Goal: find the thickness of a film with (100) faces at which the electron affinity of Cs2CdCl4 (I4/mmm) reaches 3.059 eV, within 0.020 eV. Calculations with PBE in VASP answer this. Calculations are available at 5.4, 8.1, 10.8 and 13.4 Å and at no other settings.

The first run, at 5.4 Å, gives 2.583 eV. The first run used an extreme setting and gave a value that is too low, so only settings on one side remain. Next is 10.8 Å, which gives 2.823 eV. The step helped but fell short. Continuing to 13.4 Å gives 3.048 eV. Close enough to 3.059 eV, and the search stops here.